Tuning the density of InBi (zinc blende) by biaxial strain in the (110) plane

The aim is to find the biaxial strain in the (110) plane at which the density of InBi (zinc blende) reaches 7.00 g/cm³, within 0.01 g/cm³. This is determined from PBEsol calculations in VASP 6.6.1. The available settings are limited to 0, +1, +2 and +3 %.

The search begins at 0 %, which gives 7.08 g/cm³.

The value so far is too high. Since stretching a crystal usually lowers its density, the next setting is +1 %, which gives 7.01 g/cm³. The result lies close enough to the target of 7.00 g/cm³, so no further run is needed.